**On the pressure required for a chosen mean nearest-neighbour distance in Cd3Hg3Te5S (Pmmm)**

The aim is to find the pressure at which Cd3Hg3Te5S (Pmmm) has a mean nearest-neighbour distance of 2.925 Å, to within 0.004 Å. Each run uses PBE in the unnamed plane-wave code. Only the settings 0, 1.5, 3 and 6 GPa can be computed.

A first calculation at 0 GPa yields 2.948 Å.

So far the result is too high. It is known that pressure usually brings the atoms closer together. The search therefore moves to 3 GPa, which gives 2.901 Å.

A straight line through the last two runs reaches the target at about 1.5 GPa. The nearest available setting is 1.5 GPa, which gives 2.923 Å.

This is within the tolerance, and the search ends.

The table gives every run in order of execution.

| pressure (GPa) | mean nearest-neighbour distance (Å) |
|---|---|
| 0 | 2.948 |
| 3 | 2.901 |
| 1.5 | 2.923 |